I looked for the share of Zn replaced by Be at which the longitudinal speed of sound of ZnSe (zinc blende) reaches 4.4 km/s, within 0.1 km/s, by calculating it with PBEsol in Quantum ESPRESSO 7.5. Only 0, 25, 50, 75 and 100 % can be used as settings.

At 50 %, the first calculation yields 5.0 km/s. Because the result is too high and a single point gives no direction, the next run was at 25 %. It yields 4.7 km/s. That moved the result toward the target without reaching it, so the next run was further along, at 0 %. It yields 4.4 km/s. This falls within the tolerance, which ends the search after three runs.